Which of 12 crystals of three elements has a maximum zone-centre phonon frequency without LO shift of 627 cm⁻¹, to within 10 cm⁻¹? To answer this, the maximum zone-centre phonon frequency without LO shift is calculated for one candidate at a time, with MACE-MPA-0 in MACE. For each candidate, the volume per atom is already known from previous calculations. These values are collected below.

| candidate | volume per atom (Å³) |
|---|---|
| PtIrO4 (P-42_1m) | 11.2 |
| CaZnO2 (I4_1/amd) | 12.2 |
| TaAgS3 (R3c) | 20.3 |
| Zn4GaRe (F-43m) | 13.9 |
| MgCdSe2 (P3m1) | 28.7 |
| Co2Ni3Si10 (R-3m) | 13.2 |
| Ni4PtGe (P-6m2) | 12.4 |
| GaNi2As (Pmn2_1) | 13.9 |
| Ni3Si2Ge (Pmmn) | 12.1 |
| Mn2Au3Rh3 (P-4m2) | 15.6 |
| HgCdSe2 (P3m1) | 30.7 |
| KNiF3 (cubic perovskite) | 13.5 |

The choice is guided by earlier results for crystals of three elements, in which those with a larger volume per atom mostly have a lower maximum zone-centre phonon frequency without LO shift. For the first candidate, Mn2Au3Rh3, the maximum zone-centre phonon frequency without LO shift comes out at 201 cm⁻¹. As the result lies below the target, the next choice is PtIrO4, with a smaller volume per atom of 11.2 Å³. It gives 631 cm⁻¹. Since this agrees with 627 cm⁻¹, the crystal sought has been found, after two runs.